## Finding the number of layers that gives SnSe2 (CdI2 type) a chosen band gap

Using r2SCAN+rVV10 in VASP, I searched for the number of layers at which SnSe2 (CdI2 type) has a band gap of 0.849 eV, within 0.009 eV. All calculations start from structures that I relaxed earlier with PBE+D3(BJ). Only the settings 1, 2, 3 and 4 layers are open to calculation here.

A first calculation at 1 layer gives 1.033 eV. At the extreme setting used first, the result was too high. I therefore turned to the remaining side and ran 3 layers, which gives 0.914 eV. The change went the right way but fell short. Going further, to 4 layers, gives 0.844 eV. I accepted this value, since it lies within the tolerance, and made no further runs.